## Searching crystals that contain antimony for a chosen effective hole mass

Among 15 crystals that contain antimony, we looked for a crystal whose effective hole mass came to 0.19 mₑ, to within 0.02 mₑ, running r2SCAN+rVV10 in the unnamed plane-wave code for one candidate at a time.

The table below gave the minimum direct gap for every candidate, taken from earlier calculations.

| candidate | structure | minimum direct gap (eV) |
|---|---|---|
| GaB2SbAs2 | P3m1 | 0.5 |
| BaSrCa2Sb2O | I4mm | 0.9 |
| SnBiSbTe4 | C2/m | 0.5 |
| Ga4SbAsP2 | I-42m | 1.0 |
| In4SbAsP2 | I-42m | 0.4 |
| In6SbAs2P3 | P31m | 0.3 |
| Bi4Sb2Te8S | C2/m | 0.4 |
| SnBiSbTe4 | R3m | 0.5 |
| Sr2Sb2S3O2 | C2/m | 1.4 |
| ScGe2SbTe5 | P3m1 | 0.4 |
| SiSbTe3 | R-3 | 0.7 |
| Bi3SbTe5Se | Cm | 0.5 |
| GeBi3SbTe7 | P3m1 | 0.7 |
| PbSbS2Br | C2/m | 1.6 |
| BSb | zinc blende | 2.9 |

Earlier work on crystals that contain antimony had shown that a larger minimum direct gap mostly meant a larger effective hole mass, so we chose accordingly. First up was BaSrCa2Sb2O. Its effective hole mass was 0.25 mₑ. That was too high, so the next crystal had a smaller minimum direct gap. It was SiSbTe3, with 0.7 eV, and it gave 0.68 mₑ. The result for SiSbTe3 moved away from the target, against the rule of thumb, so minimum direct gap was not all that mattered. We went on with the search. Since the result was above the target, we moved to a smaller minimum direct gap and took In6SbAs2P3 (0.3 eV), which gave 0.10 mₑ. That was too low, so the next crystal had a larger minimum direct gap. It was GaB2SbAs2, with 0.5 eV, and it gave 0.18 mₑ. That matched the target of 0.19 mₑ, and the search ended after four runs.